Finding the biaxial strain in the (11-20) plane that gives GeSiC2 (R3m) a desired strain normal to the plane

Suppose we need the strain normal to the plane of GeSiC2 (R3m) to be -0.4 %, within 0.1 %. Calculations with GFN1-xTB in tblite tell us which biaxial strain in the (11-20) plane achieves this. Calculations are available only at the following settings: -1, -0.5, +0.5 and +1 %.

At -0.5 %, the first run gives 0.3 %.

With the result too high, we can rely on a simple physical fact: a crystal that is stretched in a plane usually gets thinner across it. The setting that this suggests next is +1 %, and it gives -0.5 %.

This is within the tolerance, so the search ends here after two runs.